# Tuning the volume per atom of InCuI4 (C2/m) through the pressure

The aim of this part of the work was to locate the pressure for which the volume per atom of InCuI4 (C2/m) equals 29.753 Å³ within a tolerance of 0.300 Å³. The calculations were carried out with LDA in CP2K. Since runs are possible only at 0, 2, 4 and 8 GPa, the answer is restricted to these values.

An initial calculation at 0 GPa yields 31.766 Å³. It is known that pressure lowers the volume per atom. As the current result was too high, this pointed to 4 GPa as the next setting, and the run there gave 28.191 Å³. The straight line defined by the last two results crosses the target at approximately 2.3 GPa, so the next run was made at 2 GPa, the nearest available setting. It yields 29.549 Å³. This value lies within the tolerance, so the search was complete after three runs.